Band gap of Ga2In2TeSe3 (single layer) as a function of biaxial strain in its plane

Task: find the biaxial strain in its plane at which Ga2In2TeSe3 (single layer) has a band gap of 1.457 eV (tolerance 0.005 eV). Method: r2SCAN, in VASP. Structures: relaxed with PBEsol before these calculations. Given: calculations can be carried out at 0, +0.75, +1.5 and +3 % and at no intermediate or further setting.

At 0 %, the first run gives 1.547 eV. Since the first run already sat at an end of the range and came out too high, every remaining candidate lies on one side of it. Next: +1.5 %. Result: 1.541 eV. The last step went the right way but not far enough, so +3 %, further on, is next. It gives 1.456 eV. That meets the target of 1.457 eV within the tolerance, so no further run is needed. Interpolation between the runs places exactly 1.457 eV at about +2.982 %.